Calculations with PBE in GPAW are used to track down the strain along [001] under uniaxial stress at which the Fermi velocity of MgIn (P4/mmm) comes to 12.69 ×10⁵ m/s, allowing a margin of 0.01 ×10⁵ m/s. Because runs can only be performed at -1.5, -1, -0.5 and 0 %, the question comes down to choosing among these settings.

At 0 %, the opening run comes out at 12.55 ×10⁵ m/s. The search began at the edge of the range, where the result turned out too low. That narrowed the options to settings on one side only, and the following run, with -0.5 %, gives 12.62 ×10⁵ m/s. A straight line through the last two runs reaches the target at about -1.00 %. The nearest available setting is -1 %, which gives 12.69 ×10⁵ m/s. This is within the tolerance of the target value, so no further runs are needed.